**Adjustment of share of Ca replaced by Zn for a prescribed mean nearest-neighbour distance of CaF2 (fluorite)**

The share of Ca replaced by Zn at which the mean nearest-neighbour distance of CaF2 (fluorite) comes to 2.3545 Å, within 0.0100 Å, is sought. Calculations were performed with r2SCAN in the unnamed plane-wave code. No settings other than 0, 25, 50, 75 and 100 % were considered in the calculations.

At 25 %, the first run yields 2.2578 Å.

The value is too low. Since one run does not show which way to go, a second run is made at 50 %. It gives 2.2273 Å.

The search is turned to the other side, to 0 %, because the last step went the wrong way. The result is 2.3552 Å.

The target 2.3545 Å is thereby reached within the tolerance, and no further runs were made.